The question here is which biaxial strain in its plane gives WMoSe4 (single layer) a maximum zone-centre phonon frequency without LO shift of 329.5 cm⁻¹, within 0.6 cm⁻¹. It is answered by a series of PBE calculations in VASP 6.6.1. Calculations are available only at the settings -2, -1, 0, +1 and +2 %.

At -2 %, the first calculation yields 338.5 cm⁻¹. First run: extreme setting, value too high. Only the settings on one side remain, so 0 % comes next. Result: 332.8 cm⁻¹. The last two results, joined by a straight line, point to about +1.2 %. Since the nearest available setting is +1 %, the next run is made there. It gives 329.4 cm⁻¹. The result falls within the tolerance, which ends the search after three runs.